The search here runs through 9 sheets that contain bismuth, looking for an ionisation energy of 5.075 eV within 0.030 eV. Each candidate is calculated in turn with r2SCAN+D3(BJ), using VASP.

Each candidate's band gap has been calculated before, and the values are listed below.

| candidate | form | band gap (eV) |
|---|---|---|
| Bi2S2O | 2 layers | 0.906 |
| Bi2Sb2Te5Se | 3 layers | 0.502 |
| BiSb3Te2Se4 | single layer | 1.128 |
| MnBi2Te4 | 2 layers | 0.978 |
| BiSbTe2Se | 3 layers | 0.554 |
| BiSbTeSe2 | parallel, Se over Bi | 1.026 |
| AgBiP2Se6 | 2 layers | 1.788 |
| BiIO | 3 layers | 1.896 |
| SrBiS2F | single layer | 1.127 |

Previous results offer a hint for sheets that contain bismuth: where the band gap is larger, the ionisation energy is mostly higher too.

The first candidate is Bi2Sb2Te5Se, and its ionisation energy comes out as 5.021 eV.

To bring the value up, a crystal with a larger band gap is chosen: BiSbTe2Se, at 0.554 eV. It gives 5.019 eV.

The result for BiSbTe2Se moved away from the target, against the rule of thumb, so band gap is not all that counts. The search goes on. Since the value is below the target, Bi2S2O follows, its band gap of 0.906 eV being larger. It returns 5.095 eV.

This is the crystal the search was looking for, found after three runs.